Among 17 crystals that contain gallium, we look for one with a shear modulus of 49 GPa ± 4 GPa. Candidates are calculated one by one with r2SCAN in the unnamed plane-wave code. Earlier calculations give the volume per atom of each candidate:

```json
[
  {"candidate": "AlGa2N3", "structure": "I-4m2", "volume per atom (Å³)": 11.1},
  {"candidate": "GaIn3O6", "structure": "R-3", "volume per atom (Å³)": 12.4},
  {"candidate": "AlGa3Sb4", "structure": "P-4m2", "volume per atom (Å³)": 29.0},
  {"candidate": "YGaN2", "structure": "P4/mmm", "volume per atom (Å³)": 12.6},
  {"candidate": "Al3Ga3SbAs5", "structure": "P3m1", "volume per atom (Å³)": 23.8},
  {"candidate": "GaRu", "structure": "CsCl type", "volume per atom (Å³)": 13.5},
  {"candidate": "GaIn2Sb3", "structure": "Imm2", "volume per atom (Å³)": 33.0},
  {"candidate": "Ga3As2P", "structure": "P3m1", "volume per atom (Å³)": 21.9},
  {"candidate": "GaAlP2", "structure": "P-4m2", "volume per atom (Å³)": 20.4},
  {"candidate": "Al3GaIn2N6", "structure": "P31m", "volume per atom (Å³)": 12.2},
  {"candidate": "GaAlSb2", "structure": "P3m1", "volume per atom (Å³)": 29.1},
  {"candidate": "Ga3BiAs2", "structure": "I-4m2", "volume per atom (Å³)": 25.6},
  {"candidate": "GaAlN2", "structure": "Pmn2_1", "volume per atom (Å³)": 10.9},
  {"candidate": "GaIn2B3P3N3", "structure": "P31m", "volume per atom (Å³)": 13.2},
  {"candidate": "Ga6SbAs2P3", "structure": "C2", "volume per atom (Å³)": 22.4},
  {"candidate": "GaInO3", "structure": "R32", "volume per atom (Å³)": 11.1},
  {"candidate": "ScAl2GaN4", "structure": "P4/mmm", "volume per atom (Å³)": 9.4}
]
```

Since earlier results for crystals that contain gallium mostly pair a larger volume per atom with a lower shear modulus, the search is guided by the volume per atom.

The first candidate is Al3GaIn2N6. Its shear modulus comes out as 94 GPa. Too high, so next a crystal with a larger volume per atom: GaAlP2, at 20.4 Å³. It gives 54 GPa. By a straight line through the last two points, the target lies near a volume per atom of 21.4 Å³. Ga3As2P, with 21.9 Å³, comes closest and gives 51 GPa. This crystal meets the target 49 GPa, and the search ends.